The thickness of a film with (100) faces that brings TaVN2 (Imm2) to the wanted work function

The task is to find the thickness of a film with (100) faces at which TaVN2 (Imm2) has a work function of 3.978 eV, within 0.010 eV. I use PBE calculations in VASP for it. The available runs cover 4.3, 5.8, 7.2 and 8.6 Å, with nothing in between.

My first run is at 5.8 Å. It gives 4.220 eV. The value lies above the target. To find the direction, I add a run at 4.3 Å, which gives 3.980 eV. That result is close enough to 3.978 eV, and the search ends after two runs.